Searching crystals that contain titanium for a chosen volume per atom

Which of 10 crystals that contain titanium has a volume per atom of 21.29 Å³, within 0.50 Å³? We calculated the volume per atom one candidate at a time with PBE in VASP.

The candidates and their known mean atomic mass are as follows.

```
candidate   structure  mean atomic mass (u)
TiMoSi4          F222                  42.7
TiTe        rock salt                  87.7
Ti3C       Cu3Au type                  38.9
Ti4C3           Pm-3m                  32.5
TiB5           P6/mmm                  17.0
Ti5W             Cmmm                  70.5
TiB4           P6/mmm                  18.2
TiPbO4           Cmmm                  53.2
Ti2W         P6_3/mmc                  93.2
Ti3Al3Cu2      P4/mmm                  44.0
```

Earlier results for crystals that contain titanium show that those with a higher mean atomic mass mostly have a larger volume per atom, which guides the choice among these candidates.

A first calculation for Ti3Al3Cu2 yields a volume per atom of 15.02 Å³. Since the result is too low, we chose TiTe, whose mean atomic mass is higher at 87.7 u, and obtained 22.62 Å³. A straight line through the last two results puts the target at a mean atomic mass of about 80.1 u. Of the remaining candidates, Ti5W (70.5 u) comes nearest, and it gives 16.95 Å³. Taken together, the results so far and the rule guiding the search place the wanted crystal at a mean atomic mass between 70.5 u and 87.7 u, but none of the remaining untried candidates falls in that range. The closest result was that of TiTe, at 22.62 Å³, so the search ends here after three runs without a match.